To find out at which biaxial strain in the (001) plane the density of Si3Ge (C2) equals 3.029 g/cm³ to within 0.010 g/cm³, a series of PBE calculations was run in VASP. Only the settings -4.5, -3, -1.5 and 0 % were available for the runs.

A first run was made at 0 % and gave 2.901 g/cm³.

Physics gives a clear hint here: stretching a crystal usually lowers its density. With the value too low, the next setting to try was −3 %, and it produced 3.027 g/cm³. Since this result lies within the tolerance, the search was complete after two runs.